We look for the biaxial strain in the (100) plane at which the density of MgZn2O3 (I-4m2) reaches 4.655 g/cm³, within 0.007 g/cm³, and answer this with rigid-ion Morse calculations in LAMMPS. We restrict the search to -1, 0, +1 and +2 %, since the setup allows runs at these settings only.

The first result is 4.760 g/cm³, at 0 %. The current value is too high, and stretching a crystal usually lowers its density. The next run therefore uses +2 % and returns 4.660 g/cm³. This lies within the tolerance, and the search closes after two runs.